Which of the 12 crystals that contain hafnium has a longitudinal speed of sound of 4.266 km/s, to within 0.100 km/s? Calculations with PET-MAD-S 1.6 in UPET answer this, taking one candidate at a time. Values of volume per atom for the candidates, from earlier calculations:

| candidate | volume per atom (Å³) |
|---|---|
| Zr2HfNb2N5 (R3m) | 11.55 |
| Hf2Te2H3F (Fmmm) | 22.09 |
| HfNb5N6 (R32) | 10.82 |
| Hf4CdPt (C2/m) | 20.30 |
| YZrHf2 (P-6m2) | 24.64 |
| ZrHf2C2N (I4mm) | 12.41 |
| Hf2Nb2CN3 (R-3m) | 11.46 |
| HfMoSiN (R3m) | 13.72 |
| HfTa2C3 (Immm) | 11.48 |
| HfTiN2 (C2/m) | 10.68 |
| ZrHfSiGeO8 (P-1) | 10.58 |
| Hf2TaNbN4 (P-6m2) | 11.01 |

Earlier results for crystals that contain hafnium show that those with a larger volume per atom mostly have a lower longitudinal speed of sound. This guides the choice of the next candidate.

Starting with HfNb5N6, the calculated longitudinal speed of sound is 7.145 km/s.

The value is above the target, which calls for a larger volume per atom. Hf4CdPt, at 20.30 Å³, gives 3.584 km/s.

Since the value lies below the target, HfMoSiN is chosen for its smaller volume per atom of 13.72 Å³. It yields 5.511 km/s.

The search ends without a result. From the results so far and the rule that guided the search, the wanted crystal should have a volume per atom between 13.72 Å³ and 20.30 Å³. No untried candidate lies in this range. The closest result is that of Hf4CdPt, 3.584 km/s.